Searching crystals that contain scandium for a wanted maximum zone-centre phonon frequency without LO shift

We want to find which of 14 crystals that contain scandium has a maximum zone-centre phonon frequency without LO shift of 255 cm⁻¹, within 20 cm⁻¹. We calculate the maximum zone-centre phonon frequency without LO shift for one candidate at a time with LDA in CP2K 2026.2. The table below lists the volume per atom for each candidate, taken from earlier calculations.

| candidate | structure | volume per atom (Å³) |
|---|---|---|
| ScN | rock salt | 10.87 |
| ScGa2InO6 | P-3m1 | 11.06 |
| Sc2BN3 | P-3m1 | 8.98 |
| Sc2Ge2Se5 | P-3m1 | 22.17 |
| KScO2 | R-3m | 12.92 |
| Sc4GeTe7 | P-3m1 | 27.70 |
| Sc2BC2 | I4/mmm | 11.21 |
| ScAl3 | Cu3Au type | 16.25 |
| ScTlO2 | R-3m | 13.90 |
| ScN | zinc blende | 13.85 |
| ScSbTeSe2 | R3m | 25.69 |
| ScAlN2 | P4/mmm | 9.68 |
| ScInCu2O4 | C2/m | 12.87 |
| ScAl2N3 | P3m1 | 11.38 |

The choice follows a trend from earlier results. In crystals that contain scandium, the maximum zone-centre phonon frequency without LO shift is mostly lower when the volume per atom is larger. The search opens with ScAl3, which gives 344 cm⁻¹. Because the result is too high, we move to a larger volume per atom and choose Sc2Ge2Se5 (22.17 Å³). Its result is 287 cm⁻¹. A linear estimate from the last two results points to a volume per atom of about 25.49 Å³. ScSbTeSe2 comes closest among those left, with 25.69 Å³, and gives 262 cm⁻¹. The result falls within the tolerance, so this is the crystal the search is after.